Target for Co3NiCu2 (Cm): a volume per atom of 11.26 Å³, within 0.01 Å³. I vary the strain along [010] under uniaxial stress and calculate each setting with PBE in VASP 6.6.1. I can only run the calculations at -2, -1, 0, +1 and +2 %.

At −2 % the first run gives 11.17 Å³. The value so far is too low. Since stretching a crystal usually gives it more volume, I moved to 0 %, which gives 11.26 Å³. Done: 0 % gives 11.26 Å³, close enough to 11.26 Å³. Total: two runs.